We calculate the mean nearest-neighbour distance of TaO2 (rutile) with PET-MAD-S 1.6 in UPET at several values of the biaxial strain in the (001) plane until it equals 1.995 Å within 0.001 Å. The available settings are -0.5, 0, +0.5 and +1 %, and no others.

Start at 0 %, which gives 2.000 Å.

Because stretching a crystal usually moves its atoms apart, a value that is too high calls for -0.5 %. Result: 1.996 Å. This matches 1.995 Å within the tolerance. The search ends after two runs.